Among 9 crystals of space group P-3m1, we want one whose minimum direct gap comes to 5.44 eV, within 0.20 eV. Calculations run one candidate at a time with B3LYP in VASP. The geometries come from an earlier relaxation with PBEsol. We already have the mean atomic mass for all candidates, as listed below.

| candidate | mean atomic mass (u) |
|---|---|
| Mg2CdN2 | 37.8 |
| Mg2ZnO3 | 27.0 |
| Mg3As2 | 44.6 |
| CaCd2P2 | 65.4 |
| YScAl2O6 | 28.4 |
| CaCd2As2 | 82.9 |
| Y2SO2 | 48.4 |
| CaMg2Bi2 | 101.3 |
| SiGe | 50.4 |

Past results for crystals of space group P-3m1 point the way: a higher mean atomic mass has mostly come with a smaller minimum direct gap, and the choice follows from that.

Our first calculation is for SiGe and gives 1.84 eV. That is too low, so a crystal with a lower mean atomic mass is next: Mg2ZnO3, whose mean atomic mass is 27.0 u. It gives 5.48 eV. This is the crystal we were looking for, so the search stops here.